Goal: find, among 8 crystals of space group R3m, a crystal whose effective hole mass is within 0.100 mₑ of 4.077 mₑ. The effective hole mass of each candidate is calculated separately with PW91 in SIESTA 5.4.2. The table below lists the minimum direct gap of every candidate, taken from earlier calculations.

```
candidate   minimum direct gap (eV)
Al7Sb4P3                        0.4
B7Sb4P3                         0.8
ScZnTlO4                        1.0
Sr4GeTe4Se                      1.1
Ba4GeTe4Se                      0.9
InAgPt3O8                       0.5
Cd4HgS5                         0.7
Mg2Zn2GeO5                      1.2
```

Within crystals of space group R3m, earlier results link a larger minimum direct gap to a larger effective hole mass in most cases. Candidates are chosen with this in mind. The search begins with ScZnTlO4, which gives 1.446 mₑ. Below target, so the search moves to Mg2Zn2GeO5, with a larger minimum direct gap (1.2 eV), and obtains 4.073 mₑ. This value matches the target of 4.077 mₑ within the tolerance, so the search ends with this crystal.